**Locating a target density of states near the Fermi level among films that contain sodium**

Here the task is to find, among 10 films that contain sodium, a crystal with a density of states near the Fermi level of 0.38 states/eV per atom, within 0.03 states/eV per atom. The density of states near the Fermi level is calculated in Quantum ESPRESSO with PBEsol, candidate by candidate.

The mean nearest-neighbour distance of every candidate is known from previous calculations and is collected in the following table.

```json
[
  {"candidate": "Ba3NaN(11-20)", "crystal structure": "P6_3/mmc", "film": "8.3 Å", "mean nearest-neighbour distance (Å)": 2.97},
  {"candidate": "NaCa2MgSi2(010)", "crystal structure": "–", "film": "9 Å, Na at the surface", "mean nearest-neighbour distance (Å)": 2.82},
  {"candidate": "Na2HgSn(110)", "crystal structure": "F-43m", "film": "7.6 Å", "mean nearest-neighbour distance (Å)": 3.03},
  {"candidate": "NaNiO2(100)", "crystal structure": "C2/m", "film": "10.0 Å", "mean nearest-neighbour distance (Å)": 1.97},
  {"candidate": "NaHg(001)", "crystal structure": "Cmcm", "film": "10.3 Å", "mean nearest-neighbour distance (Å)": 3.08},
  {"candidate": "NaLi4Ag2Pb(110)", "crystal structure": "–", "film": "9 Å, Na at the surface", "mean nearest-neighbour distance (Å)": 2.74},
  {"candidate": "NaSr2La3(11-20)", "crystal structure": "–", "film": "12 Å, Na at the surface", "mean nearest-neighbour distance (Å)": 3.44},
  {"candidate": "NaAlGe(100)", "crystal structure": "P4/nmm", "film": "10.4 Å", "mean nearest-neighbour distance (Å)": 2.74},
  {"candidate": "NaZnSb(100)", "crystal structure": "P4/nmm", "film": "11.0 Å", "mean nearest-neighbour distance (Å)": 2.82},
  {"candidate": "Na2Au(101)", "crystal structure": "I4/mcm", "film": "11.0 Å", "mean nearest-neighbour distance (Å)": 2.89}
]
```

Since earlier results for films that contain sodium mostly pair a larger mean nearest-neighbour distance with a higher density of states near the Fermi level, the candidates are chosen accordingly.

First, Ba3NaN(11-20) is calculated. Its density of states near the Fermi level comes out as 1.02 states/eV per atom. To bring the value down, a crystal with a smaller mean nearest-neighbour distance is needed. NaLi4Ag2Pb(110), with 2.74 Å, gives 0.38 states/eV per atom. This crystal is therefore the one sought, and the search ends.